The biaxial strain in the (001) plane is varied until the band gap of Al5GaN6 (Cm) lies within 0.020 eV of 3.468 eV. The band gap is obtained with PBE in VASP. Only the settings -2, -1, 0, +1 and +2 % are available for calculation.

Starting at 0 %, the result is 3.578 eV. The value lies too high. To find which way to go, the next run is at −1 %, and it gives 3.657 eV.

A linear estimate gives about +1.4 %. The nearest setting that can be used is +1 %. It gives 3.469 eV. The deviation from 3.468 eV is within the tolerance. In total, the search took three runs.